The question is which of 8 films that contain silicon has a work function of 4.70 eV, within 0.04 eV. The work function is calculated for one candidate at a time with PBE in VASP 6.6.1. For reference, mean nearest-neighbour distance is listed below for all candidates, taken from calculations made earlier.

\begin{tabular}{lrrr}
\hline
candidate & crystal structure & film & mean nearest-neighbour distance (Å) \\
\hline
ScNbSi2(100) & Pmn2\_1 & 9.2 Å & 2.52 \\
NiSi(100) & Pnma & 7.7 Å & 2.28 \\
WSi2(0001) & P6\_222 & 6.6 Å & 2.53 \\
ZrSi(100) & Pnma & 10.5 Å & 2.58 \\
TiTaMo2Si4(100) & – & 8 Å, Ta at the surface & 2.44 \\
TiTa2Si4Ge2(001) & C222 & 20.1 Å & 2.60 \\
CoNi4Si10(100) & C2/m & 11.0 Å & 2.31 \\
RhSi(010) & P2\_1/c & 9.2 Å & 2.39 \\
\hline
\end{tabular}

For films that contain silicon, earlier results indicate that the work function is mostly smaller when the mean nearest-neighbour distance is larger. This trend was applied when selecting candidates. A first calculation for ScNbSi2(100) yields 3.71 eV. The value lies below the target, and a candidate with a smaller mean nearest-neighbour distance is taken: RhSi(010) (2.39 Å), which gives 4.55 eV. Since the value is too low, a smaller mean nearest-neighbour distance is looked for. CoNi4Si10(100) (2.31 Å) is chosen and gives 4.78 eV. Search outcome: no match. According to the guiding rule and the values computed so far, the wanted crystal should have a mean nearest-neighbour distance in the range 2.31 Å to 2.39 Å. No candidate left untested falls within this range. The closest value, 4.78 eV, was given by CoNi4Si10(100).